### The strain along [100] under uniaxial stress at which VNi2 (Immm) attains a chosen minimum optical phonon frequency

For VNi2 (Immm), we searched for the strain along [100] under uniaxial stress that brings the minimum optical phonon frequency to 187.2 cm⁻¹, allowing a deviation of 0.4 cm⁻¹, using r2SCAN as implemented in the unnamed plane-wave code. Runs are available at -2, -1, 0, +1 and +2 % and at no other settings.

The first run, at 0 %, gives 189.3 cm⁻¹. This is too high. We needed a second point to see which direction helps and chose -1 %, which gives 187.3 cm⁻¹. That result lies within the tolerance, and no further runs were needed. The search took two runs in total.